## A wanted minimum direct gap among crystals of four elements: work so far

This search covers 9 crystals of four elements. The target is a minimum direct gap of 0.64 eV, with a tolerance of 0.10 eV, and I calculate the candidates singly with BLYP in SIESTA 5.4.2. The crystal structures used here had already been relaxed with r2SCAN before I ran these calculations.

The following table lists the known mean atomic mass for each candidate.

```
candidate   structure  mean atomic mass (u)
Zr2TiGeO8          Cm                 35.91
CsLaSn2O6      P4/mmm                 60.52
SnPb4Te3S2       R-3m                139.44
HfSi2GeO8        P3m1                 36.27
HfWSi2O8         Imm2                 45.54
ZrHf2TiO8         R3m                 52.01
ScGe3H3O6         R3m                 27.84
YSc6InN8         C2/m                 36.59
ZrHfSi2O8        Imm2                 37.82
```

For crystals of four elements, the minimum direct gap is mostly smaller where the mean atomic mass is higher, according to earlier results. This guided my choice.

The first calculation, for ScGe3H3O6, gives 2.38 eV.

Since the result is too high, I moved to CsLaSn2O6, whose mean atomic mass is higher at 60.52 u. The result is 1.05 eV.

Above target, so the next candidate is SnPb4Te3S2, with a higher mean atomic mass of 139.44 u. It gives 0.51 eV.

After three runs, I have not found the crystal I was looking for. From the results so far and the rule behind the search, it should have a mean atomic mass between 60.52 u and 139.44 u, but none of the candidates I have not yet tried falls in that range. The closest result was that of SnPb4Te3S2, at 0.51 eV.